We have been determining, by calculation with SevenNet-l3i5+D3(BJ) in SevenNet 0.13.0, which biaxial strain in the (0001) plane gives ZnSiN2 (R3m) a density of 4.919 g/cm³ to within 0.020 g/cm³. Only the settings -4.5, -3, -1.5 and 0 % were available for runs, and no values between them have been computed.

A first run at −4.5 % yielded 5.143 g/cm³. Since stretching a crystal usually lowers its density, and the value found so far was too high, the search shifted to −3 %, where the result was 5.030 g/cm³.

Following a straight line through the previous two results, we expected to meet the target at about −1.5 %. The closest available setting, −1.5 %, gave 4.920 g/cm³. The result matches the target of 4.919 g/cm³ within the tolerance, and with three runs made the search was finished.

To close this part of the report, the table below sets out each run in the order in which it was made.

| strain (%) | density (g/cm³) |
|---|---|
| −4.5 | 5.143 |
| −3 | 5.030 |
| −1.5 | 4.920 |